This section determines, by PBE calculations in VASP 6.6.1, the pressure for which the minimum optical phonon frequency of Cu2Te (antifluorite) is 115.1 cm⁻¹, within 2.0 cm⁻¹. Runs are restricted to the settings 0, 3, 6 and 9 GPa.

At 0 GPa, the first run yields 86.2 cm⁻¹.

The value from the first run was too low, and that run already used an extreme setting. So the search can only go one way. 6 GPa comes next and gives 113.8 cm⁻¹.

This result lies within the tolerance, and the search ended.